Task: find the biaxial strain in the (001) plane at which Si2N2O (Cmc2_1) has a minimum direct gap of 5.23 eV, give or take 0.03 eV. Each run uses PBE in GPAW 26.7.0. The geometries come from an earlier relaxation with LDA. The available settings are -3, -2, -1 and 0 %. No others can be run.

A first calculation at -3 % gives 5.72 eV. The first setting was the outermost one available. Its value was too high. So the remaining choices all lie on one side. We try -2 % next and obtain 5.55 eV. From the last two runs, a linear estimate gives roughly -0.1 %. The closest setting we can use is 0 %. There the value is 5.22 eV. The result falls within the tolerance. No further runs are needed.